## The density of crystals that contain germanium: locating a target value

Calculations with r2SCAN in the unnamed code are used to search 9 crystals that contain germanium for one with a density of 8.33 g/cm³, within 0.10 g/cm³. Only one candidate is calculated at a time. Values of mean atomic mass, already available for all candidates, are listed here.

```
candidate,structure,mean atomic mass (u)
TiNi4Ge3,Im-3m,63
MoSiGe,I4mm,66
ZrTiGe2O6,I4mm,38
MgGe2O5,Cmcm,31
NiRuGe,P4/nmm,77
Si4Ge5Sn2C,P3m1,60
Al2GeO4F2,Pnma,25
Cs2Ge2O3,R-3m,66
TiGe2,Immm,64
```

For crystals that contain germanium, earlier results indicate that the density is mostly higher where the mean atomic mass is higher. This trend is used in choosing the next candidate.

The first candidate chosen is Al2GeO4F2. Its density is calculated as 4.16 g/cm³.

A value below the target calls for a crystal with a higher mean atomic mass. The choice falls on TiNi4Ge3 (63 u), which yields 8.31 g/cm³.

This crystal meets the target within the tolerance, and no further candidates are examined after two runs.